The question is at which share of Ti replaced by Ge the volume per atom of TiO2 (P6_222) reaches 19.670 Å³, within 0.200 Å³. Calculations with r2SCAN in GPAW 26.7.0 answer it. We can run calculations at the following settings only: 0, 33.3, 66.7 and 100 %.

The search starts at 100 %. The result is 16.511 Å³. The first run was made at a setting at one end of the range, and its value was too low, so only settings on one side remain. The next run therefore uses 66.7 %, which gives 17.748 Å³.

The last two runs define a straight line. That line meets the target at about 15 %. The next run is at the nearest available setting, 0 %, and gives 19.742 Å³. The result lies within the tolerance. The search took three runs in total.